Goal for PtSn4Se10 (P-3m1): find the strain along [11-20] under uniaxial stress at which its volume per atom reaches 24.964 Å³, within 0.006 Å³. We calculate this with rev-vdW-DF2 in VASP. The available settings are limited to 0, +1, +2 and +3 %, and the answer must be sought among these.

First run at 0 %: 24.924 Å³.

With the value too low and knowing that stretching a crystal usually gives it more volume, we step over to +1 %. That run gives 24.964 Å³. Close enough to 24.964 Å³, so we're done.